## Target effective electron mass in crystals that contain oxygen: a candidate search

The question is which of 11 crystals that contain oxygen has an effective electron mass of 0.805 mₑ, within 0.020 mₑ. The effective electron mass is calculated for one candidate at a time with PBE in GPAW. All structures were relaxed with LDA before these calculations were carried out.

Earlier calculations provide minimum direct gap for all candidates, as summarised below.

| candidate | structure | minimum direct gap (eV) |
|---|---|---|
| K2TaNbO6 | R3m | 1.938 |
| Ba2TaBiO6 | Fm-3m | 2.533 |
| RbKSn2O3 | R-3m | 0.909 |
| LaAl2BiO6 | R32 | 2.953 |
| BaZr2PbO6 | Pm | 3.502 |
| Cd2GeSnO6 | R3 | 1.618 |
| BaHf2PbO6 | P4/mmm | 3.758 |
| ZrGeO4 | Cmmm | 1.508 |
| Li2MoSnO6 | R-3 | 2.749 |
| HfGeO4 | Cmmm | 1.783 |
| ScGa2PO7 | Cm | 4.293 |

Previous results on crystals that contain oxygen were used as a guide. For these, a larger minimum direct gap has mostly been accompanied by a larger effective electron mass.

The search begins with Cd2GeSnO6. Its effective electron mass comes out as 0.193 mₑ.

Too low a value is obtained, so the search moves to a larger minimum direct gap. BaHf2PbO6, at 3.758 eV, gives 0.798 mₑ.

This is therefore the crystal that was being looked for, with the target of 0.805 mₑ met within tolerance.